Target: an elastic constant C11 of 380.61 GPa, within 10.00 GPa, among 16 crystals of space group P3m1. Each candidate is calculated separately with PET-OMat-S in UPET.

For each candidate, the volume per atom from earlier calculations is as follows.

| candidate | volume per atom (Å³) |
|---|---|
| Ge2SnPb3C2 | 25.3 |
| Zn5CdSe2S4 | 22.3 |
| TiCrSiC3 | 11.6 |
| ZrCr2MoN4 | 10.0 |
| TiCrN | 10.9 |
| HgPbTeS | 35.9 |
| CdPbTe2 | 42.2 |
| MgBeCd2S4 | 22.4 |
| Mg5Zn3SeS7 | 22.4 |
| Al2CS | 15.7 |
| GaInAsP | 25.1 |
| CuAg2Ru | 15.2 |
| Cu2NCl | 14.8 |
| ZrTiTaN3 | 10.8 |
| Mg2ZnCdSe4 | 26.9 |
| Si4GeC | 17.3 |

The selection uses a trend seen in earlier results for crystals of space group P3m1: a larger volume per atom mostly comes with a lower elastic constant C11. The first candidate is Si4GeC. Its elastic constant C11 comes out as 152.80 GPa. This is too low, so a crystal with a smaller volume per atom is next: ZrTiTaN3, with a volume per atom of 10.8 Å³. It gives 423.38 GPa. By a linear estimate, the target corresponds to a volume per atom of roughly 11.8 Å³. Of those left, TiCrSiC3, at 11.6 Å³, is the closest and yields 302.88 GPa. The value is below the target. The next candidate, TiCrN, has a smaller volume per atom (10.9 Å³) and gives 386.51 GPa. This meets the target within the tolerance, and the search among the crystals ends here.